Calculations with r2SCAN in VASP 6.6.1 were run for NaSn3 (Cu3Au type) to find the share of Sn replaced by Bi giving a volume per atom of 26.184 Å³, within 0.200 Å³. Only the settings 0, 16.7, 66.7, 83.3 and 100 % were accessible to the calculations.

At 100 %, the first calculation gave 29.992 Å³. The opening run sat at one end of the range of settings, and its result was too high. That left settings on one side only, and the run at 66.7 % that followed gave 28.885 Å³. The last step went the right way but not far enough, so the next run was made further on, at 0 %. It gave 26.151 Å³. This was close enough to the target, and we stopped the search at that point. An interpolation between the runs gave about 0.8 % as the setting for exactly 26.184 Å³.